The question addressed here is at which share of Se replaced by S the lattice parameter a of CdSe (zinc blende) reaches 5.888 Å, within 0.010 Å, and calculations with VASP at the r2SCAN level are used to answer it. It should be kept in mind that the available settings are limited to 0, 25, 50, 75 and 100 %.

The opening run is made at 0 % and returns 6.143 Å. A value that is too high at the very end of the range leaves only the settings on one side to be tried, and the search accordingly moved to 50 %, where the result was 6.014 Å. On a linear estimate the target lies at about 99 %, and at 100 %, the nearest setting available, one obtains 5.887 Å. The run at 100 %, giving 5.887 Å, satisfies the target, and the search ends after three runs.